## Finding the share of K replaced by Rb that gives KCl (rock salt) the right lattice parameter a

This search looks for the share of K replaced by Rb that brings the lattice parameter a of KCl (rock salt) to 6.38 Å, to within 0.02 Å, using PBEsol in VASP. Runs are available at 0, 25, 50, 75 and 100 % and at no other settings.

To begin with, a run at 50 % gives 6.41 Å.

Too high, then. With just one result there is no telling which way to turn, so the search tries 100 % next and obtains 6.54 Å.

Going that way made things worse, so the search switches sides and lands at 0 %, with a result of 6.25 Å.

With the target caught between 0 % and 50 %, a run at 25 % is the natural next step. It yields 6.33 Å.

In the end no setting hits the mark. The neighbouring settings 25 % and 50 % give results that bracket the target of 6.38 Å, yet neither falls within the tolerance. The closer of the two is 50 %, at 6.41 Å, and a straight line between the two results would reach the target at roughly 41 %.

Taken together, the calculations described so far appear in the following table in the order in which they were run.

| share replaced (%) | a (Å) |
|---|---|
| 50 | 6.41 |
| 100 | 6.54 |
| 0 | 6.25 |
| 25 | 6.33 |